### Biaxial strain in the (010) plane needed for a chosen volume per atom in Cu6SeS5 (Cm)

We look for the biaxial strain in the (010) plane at which Cu6SeS5 (Cm) has a volume per atom of 16.86 Å³. A deviation of up to 0.02 Å³ is accepted. Each run is an r2SCAN calculation with VASP 6.6.1. Runs are only possible at -2.4, -1.6, -0.8 and 0 %.

We start at 0 %. The result is 17.17 Å³.

The search stands at a value that is too high. It is known that stretching a crystal usually gives it more volume. Following that, the next setting is −0.8 %. It gives 17.01 Å³.

Drawing a straight line through the last two results gives about −1.55 %. The next run is at −1.6 %, the nearest option. The result is 16.86 Å³.

That is close enough to 16.86 Å³. We stop after three runs.